For W3MoS8 (Pmm2), the biaxial strain in the (010) plane is varied until the minimum direct gap is within 0.020 eV of 1.687 eV. The runs use GFN1-xTB in tblite. No runs can be made at settings other than -0.8, 0, +0.8 and +1.6 %.

The initial run is at 0 %. It gives 1.599 eV. The value is too low. A single run gives no direction, so a second run follows at +1.6 %, giving 1.392 eV. A straight line through the last two runs reaches the target at about -0.68 %. The nearest available setting is -0.8 %, which gives 1.699 eV. The result lies close enough to the target of 1.687 eV, so no further run is needed.